The question here is which strain along [1-100] under uniaxial stress brings the density of Ti2AlC (P6_3/mmc) to 4.159 g/cm³, within 0.004 g/cm³. I ran PBEsol in VASP 6.6.1 to find it. The available runs cover -3, -2, -1 and 0 % and nothing in between.

The run at 0 % comes out at 4.104 g/cm³. At this point the value was too low, and it is known that stretching a crystal usually lowers its density. Following that, I tried −2 %, which gave 4.158 g/cm³. That is within the tolerance, so I ended the search here after two runs.